# Which biaxial strain in the (0001) plane gives BaSrTi2O6 (R3m) the wanted band gap

The target was a band gap of 2.114 eV for BaSrTi2O6 (R3m), within 0.020 eV, reached by varying the biaxial strain in the (0001) plane. The calculations used PBEsol in VASP. Runs were possible only at -2, -1, 0, +1 and +2 %.

The search started at 0 %, which gave 2.066 eV. The value was below the target. With a single run the direction was unknown, so a second run followed at +1 %, giving 2.127 eV. This was close enough to 2.114 eV to end the search. In total it took two runs. By interpolation, the exact target of 2.114 eV lay at about +0.79 %.